A worked example: pressure and the lattice parameter c of Mg2Co3Cu3C2 (P-4m2)

Our question: at what pressure does the lattice parameter c of Mg2Co3Cu3C2 (P-4m2) reach 7.553 Å, within 0.005 Å? We answer it with PBEsol calculations in VASP 6.6.1. Keep in mind that we cannot pick any setting we like. Runs exist for 0, 2.5, 5 and 7.5 GPa and nothing else.

The first run is at 0 GPa. It gives 7.586 Å.

We are too high at the moment. Recall that pressure usually shortens the lattice parameters. This points us to 2.5 GPa, which gives 7.552 Å. This is close enough to the target of 7.553 Å. We stop here.